Search over biaxial strain in the (0001) plane for a target density of states near the Fermi level in TiMoTe2Se2 (P-6m2)

The question here is at which biaxial strain in the (0001) plane the density of states near the Fermi level of TiMoTe2Se2 (P-6m2) reaches 0.415 states/eV per atom, within 0.010 states/eV per atom. We answer it with calculations using vdW-DF in SIESTA. The atomic positions and cell shapes were taken from a prior relaxation with PBE+D3(BJ). Keep in mind that runs exist for -1.6, -0.8, 0, +0.8 and +1.6 % only.

The first run, at 0 %, gives 0.468 states/eV per atom. Too high. Since one point says nothing about the direction, we make a second run at −0.8 %, which gives 0.535 states/eV per atom. A linear estimate from the last two runs puts the target near +0.63 %. We use the closest available setting, +0.8 %, and get 0.417 states/eV per atom. Since this is within the tolerance, the search is complete.